Finding a crystal with a given band gap among crystals of space group C222_1

Take 13 crystals of space group C222_1. We look for a band gap of 0.9 eV, with a tolerance of 0.2 eV. We calculate one crystal after another with PBEsol in VASP.

First, the known values. Earlier calculations give each candidate's volume per atom, as listed here.

\begin{tabular}{lr}
\hline
candidate & volume per atom (Å³) \\
\hline
LaP3O9 & 13.9 \\
CsCuBr3 & 29.6 \\
RbLaSi4 & 23.2 \\
SiO2 & 15.4 \\
ScGaSb2 & 22.8 \\
Li2BeSiO4 & 9.1 \\
In3As2P & 27.3 \\
Na2MgSiO4 & 12.9 \\
Na2HgSiO4 & 14.5 \\
Se2C & 20.2 \\
SrMnO3 & 11.6 \\
LaSb3O9 & 17.6 \\
Ga3SbAs2 & 24.5 \\
\hline
\end{tabular}

For crystals of space group C222_1, a larger volume per atom mostly goes with a smaller band gap. That is what earlier results show. So it guides which candidate we pick.

The search begins with LaP3O9. Its band gap is 5.1 eV.

The value is above the target. Next comes a crystal with a larger volume per atom: Ga3SbAs2, at 24.5 Å³. Its result is 0.2 eV.

Below target. We go to ScGaSb2, with its smaller volume per atom of 22.8 Å³, and get 0.0 eV.

That is a step back. ScGaSb2 moved away from the target, against the trend. So the volume per atom alone does not decide it. We fell short. So we pick Se2C, which has a smaller volume per atom of 20.2 Å³. The result is 0.8 eV.

That is close enough to the target. This crystal is the one, and it took four runs to find.